Task: find the biaxial strain in the (100) plane at which the volume per atom of KInBrCl (P4mm) reaches 28.665 Å³, within 0.060 Å³. Each trial is a PBEsol calculation in GPAW 26.7.0. For this exercise, the available settings are limited to -1, 0, +1 and +2 %.

Starting at 0 %, the result is 27.887 Å³. So far the result is too low, and it is known that stretching a crystal usually gives it more volume. The search therefore continues with +1 % and obtains 28.283 Å³.

Taking a straight line through the last two points, the target falls at about +2.0 %. Running at the nearest setting, +2 %, gives 28.697 Å³. That is close enough to 28.665 Å³ to lie within the tolerance, so the search stops after three runs.